## Adjustment of strain along [11-20] under uniaxial stress for a prescribed minimum direct gap of AlGaIn2O6 (P-6m2)

Sought: the strain along [11-20] under uniaxial stress that gives AlGaIn2O6 (P-6m2) a minimum direct gap of 2.294 eV, within 0.007 eV. All runs were made with LDA in CP2K. No settings other than -3, -1.5, 0, +1.5 and +3 % were considered in the calculations.

A first run is made at +3 %. It gives 2.225 eV.
A value that was too low was obtained in the first run, which used one of the two extreme settings. The remaining candidates all lay on one side, and +1.5 % was taken next. The result was 2.264 eV.
A linear estimate through the last two results gives about +0.3 %. The closest available setting, 0 %, is used next and yields 2.299 eV.
The deviation from the target is within the tolerance. The search was therefore closed.